Question: at which biaxial strain in the (111) plane does the electronic permittivity of TiCoSb (half-Heusler) reach 20.222, within 0.040? The answer is obtained from PBE calculations in VASP 6.6.1. Calculations are available only at -2.4, -1.2, 0, +1.2 and +2.4 %.

The search begins at 0 % with a result of 20.393. This is too high. The direction of the dependence is not yet known, so a second run is made at +2.4 %. It gives 20.946.

A straight line through the last two runs reaches the target at about -0.7 %. The nearest available setting is -1.2 %, which gives 20.209. This is within the tolerance of the target, and the search ends.